# Biaxial strain in the (001) plane required for a target mean nearest-neighbour distance in AlGa5AsP5 (Cm)

The question is which biaxial strain in the (001) plane brings the mean nearest-neighbour distance of AlGa5AsP5 (Cm) to 2.3241 Å, with a tolerance of 0.0009 Å. It is answered with MACE-MPA-0 calculations in MACE. Only the following settings can be computed: -1, -0.5, 0, +0.5 and +1 %.

A first run at 0 % yields 2.3285 Å. The value so far is too high. Since stretching a crystal usually moves its atoms apart, the next setting is -0.5 %, which gives 2.3241 Å. The value falls inside the tolerance, which ends the search.